The aim is to find, among 9 crystals of two elements, one with a band gap of 2.65 eV (tolerance 0.10 eV). Each candidate is calculated in turn with G0W0@r2SCAN in VASP. The input structures are rVV10-relaxed. For guidance, the known mean atomic mass of every candidate is listed below.

```
candidate	mean atomic mass (u)
Ta2O5 (C2/m)	63
CdS (P3_221)	72
GeTe (rock salt)	100
ZnS (P6_222)	49
HgS (P3_221)	116
GeTe (R3m)	100
PbS (rock salt)	120
V2O5 (P-1)	26
Nb2O5 (C2/m)	38
```

Among crystals of two elements, a higher mean atomic mass has mostly gone with a smaller band gap in earlier results, so the search uses that.

The first run, for CdS, gives 1.83 eV. The result is too low. ZnS, whose mean atomic mass is 49 u and so lower, gives 2.63 eV. That is close enough to 2.65 eV to be within the tolerance, so this crystal is the one sought.